The uniaxial stress of SrHfO3 (cubic perovskite) should come to 3.83 GPa, within 0.40 GPa. Calculations in SevenNet 0.13.0 with SevenNet-0 show at which strain along [110] under uniaxial stress this happens. Runs are possible only at -1.6, -0.8, +0.8 and +1.6 %.

A run at −0.8 % opens the search with −1.80 GPa.

Because more stretching needs more tensile stress, a value that is too low calls for a step toward +1.6 %. That run yields 3.59 GPa. This meets the target of 3.83 GPa within the tolerance, and the search stops.